**Tuning the minimum direct gap of SiSnC2 (P3m1) by biaxial strain in the (0001) plane**

At which biaxial strain in the (0001) plane does the minimum direct gap of SiSnC2 (P3m1) reach 4.56 eV, within 0.01 eV? Calculations with PBEsol0 in PySCF answer this. These calculations start from structures already relaxed with PBEsol. We can run at -2.25, -1.5, -0.75 and 0 %. No other settings are possible.

The first run, at -1.5 %, gives 4.68 eV. The value is too high. With one point the direction is unclear. At -2.25 %, the second run gives 4.56 eV. This result meets the target. The search stops after two runs.